Which of these 11 crystals of space group Cm that contain arsenic has a Debye temperature of 335.6 K, to within 5.0 K? We work through them one at a time with SevenNet-0 in SevenNet.

For each candidate, the mean nearest-neighbour distance is known from earlier calculations and is given in the following table.

```
candidate    mean nearest-neighbour distance (Å)
Al2In3As2P3                               2.4767
Al2Ga2Sb3As                               2.5860
Al4GaB3As8                                2.2489
GaIn5As5P                                 2.5634
AlIn2As3                                  2.5786
Ga3InSb2AsP                               2.5164
CuAgSi4As6                                2.4144
MoAsP                                     2.4438
Al6SbAsP4                                 2.4016
Al2In3BAs6                                2.3997
Ga5InSb3As3                               2.5627
```

For crystals of space group Cm that contain arsenic, earlier results show a Debye temperature that is mostly lower where the mean nearest-neighbour distance is larger. We let this guide which candidate to try. We start with AlIn2As3, which gives 230.8 K. Below target, so we go to CuAgSi4As6, whose mean nearest-neighbour distance is smaller at 2.4144 Å. Result: 214.6 K. With CuAgSi4As6 we went further from the target instead of closer. The mean nearest-neighbour distance clearly does not decide everything, but we continue. Since we fell short, we look for a smaller mean nearest-neighbour distance. Al4GaB3As8, at 2.2489 Å, gives 334.6 K. That is within the tolerance, so this is the crystal we were looking for.